# Determination of the pressure at which InB7P8 (Pmm2) attains a prescribed volume per atom

At which pressure does the volume per atom of InB7P8 (Pmm2) come to 15.0 Å³, within 0.1 Å³? Calculations with r2SCAN+D3(BJ), carried out in VASP, are used to answer this. A run may be performed at each of the settings 0, 1.5, 3 and 6 GPa, but at no other setting.

Starting at 3 GPa, the calculation gives 15.8 Å³. With the value too high, the choice of the next setting follows from physics: pressure lowers the volume per atom. The run at 6 GPa gives 15.0 Å³. The target is thus met within the tolerance, and the search concludes after two runs.